For GeO2 (Pbcn), we search for the share of Ge replaced by Si that brings the mean nearest-neighbour distance to 1.83 Å within 0.01 Å. Each run is a SevenNet-0+D3(BJ) calculation in SevenNet. For this question the available settings are 0, 25, 50, 75 and 100 %. Intermediate values cannot be run.

Our starting point is 50 %, which gives 1.79 Å.

The value is below the target. With only one point we cannot tell the direction, so we try 25 % next and get 1.83 Å. This is within the tolerance, so the search ends here.